**Finding the strain along [100] under uniaxial stress at which Ba2SrTi3O9 (Amm2) reaches a given minimum direct gap**

Using r2SCAN in VASP, we search for the strain along [100] under uniaxial stress at which the minimum direct gap of Ba2SrTi3O9 (Amm2) lies within 0.010 eV of 2.821 eV. The setting cannot be varied freely here, because results can be obtained at -2.25, -1.5, -0.75 and 0 % and at no other values.

We begin at 0 % and obtain 2.780 eV.

The value from the first run, made at an extreme setting, is too low. Because no setting lies further out on that side, the search must turn toward the others, and the next run, with -0.75 %, gives 2.845 eV.

Both neighbouring settings, -0.75 % and 0 %, miss the target of 2.821 eV, one from each side, and neither comes within the tolerance. We therefore take the closer, -0.75 %, with 2.845 eV. A linear estimate between the two results suggests that the target would be met at about -0.47 %, a setting not among those available.